Which strain along [0001] under uniaxial stress brings the volume per atom of AlGaSbAs (R3m) to 25.75 Å³? We accept results within 0.02 Å³. Each run is done with UPET at the PET-OMAD-S level. The list of possible settings is fixed: 0, +0.5, +1 and +1.5 %. Runs at other settings are not possible.

Starting point: 0 %. This gives 25.63 Å³. The last result is too low. The relevant physics is that stretching a crystal usually gives it more volume. +1 % lies on the side this suggests. Its result is 25.78 Å³. The runs at 0 % and +1 % lie on either side of the target. A run at +0.5 %, between them, gives 25.70 Å³. +0.5 % and +1 % are neighbours among the available settings. Their results bracket the target of 25.75 Å³. Neither result is close enough. The better of the two is +1 %, which gives 25.78 Å³. On a straight line between them, the target would sit at about +0.81 %.